Adjustment of pressure toward a set density for VW4Si10 (I4/mmm)

At which pressure does the density of VW4Si10 (I4/mmm) come to 9.00 g/cm³, within 0.02 g/cm³? This was answered with PBE calculations in Quantum ESPRESSO. Runs were possible only at 0, 2, 4, 6 and 8 GPa.

At 0 GPa, the first run gave 8.75 g/cm³. The last value came out too low. As pressure raises the density, the appropriate side was clear, and 4 GPa produced 8.92 g/cm³.

A linear estimate from the last two runs put the target near 5.9 GPa. The run at 6 GPa, the closest setting available, gave 9.00 g/cm³. That met the target of 9.00 g/cm³ within the tolerance, which closed the search.